Finding the biaxial strain in the (0001) plane at which LaLuAl2O6 (R32) reached a chosen band gap

The question was at which biaxial strain in the (0001) plane LaLuAl2O6 (R32) would have a band gap of 4.790 eV, to within 0.010 eV. Calculations with PBE in VASP were used to answer it. For this question, the available settings were 0, +1, +2 and +3 %, and each run used one of these values.

At +1 %, the first calculation gave 4.835 eV. The value was above the target. Since one run could not show the direction, a second run was made at +3 %, which gave 4.639 eV. The target lay between the results at +1 % and +3 %, so the next run was at +2 %, between the two. It gave 4.765 eV. The results for +1 % and +2 %, two neighbouring settings, bracketed 4.790 eV, but neither was close enough. The search therefore ended without a match. +2 % was the closest, giving 4.765 eV, and a straight line between the two points crossed the target near +1.6 %.